At which share of Ni replaced by Pt does the lattice parameter b of Ni8Si7Ge (Pm) reach 3.62 Å, within 0.01 Å? Calculations with r2SCAN in the unnamed plane-wave code should answer this. Calculations can be done at 0, 37.5, 62.5, 87.5 and 100 % and at no other setting.

At 0 %, the result is 3.33 Å.

Too low on the first run, at the edge of the range. Only one direction is left to search. With 62.5 %, the result is 3.53 Å.

Drawing a straight line through the last two results gives roughly 91 %. The nearest setting we can use is 87.5 %, and it gives 3.58 Å.

The last step helped but fell short, so we go on to 100 %, which gives 3.61 Å.

That is within the tolerance, so the search stops here.

All runs described above, in the order they were made:

<table>
<tr><th>share replaced (%)</th><th>b (Å)</th></tr>
<tr><td>0</td><td>3.33</td></tr>
<tr><td>62.5</td><td>3.53</td></tr>
<tr><td>87.5</td><td>3.58</td></tr>
<tr><td>100</td><td>3.61</td></tr>
</table>